**Finding the biaxial strain in the (001) plane that gives ZrHfGe2O8 (I-4) the wanted minimum direct gap**

We want to find the biaxial strain in the (001) plane at which ZrHfGe2O8 (I-4) has a minimum direct gap of 6.461 eV, give or take 0.030 eV. To find it, we run HSE06@PBE in GPAW. We took the structures as relaxed with PBE and then ran the calculations on them. We can only run the calculation at a fixed set of settings, namely -4.5, -3, -1.5 and 0 %.

Starting at 0 %, the result is 6.034 eV. So the opening run was at the edge of the range, and it gave too low a value. There is no room to go further out, which means every remaining candidate is on one side. We take -1.5 % next and get 6.271 eV.

Using a straight line through the two latest runs, we'd expect the target at about -2.7 %. We run the nearest setting, -3 %, and get 6.442 eV. Since this is within the tolerance of the target value, there is no need for another run.